Task: find the biaxial strain in the (001) plane at which the mean nearest-neighbour distance of HfO2 (Pnma) reaches 2.119 Å, within 0.001 Å. Calculations with r2SCAN in the unnamed plane-wave code answer this. Calculations can be set up at -2.4, -1.2, 0, +1.2 and +2.4 % and at no other settings.

Run 1 is at 0 %: 2.138 Å.

Above target, direction unknown. Next run at +2.4 %: 2.119 Å. The result lies within the tolerance, and no further runs are needed.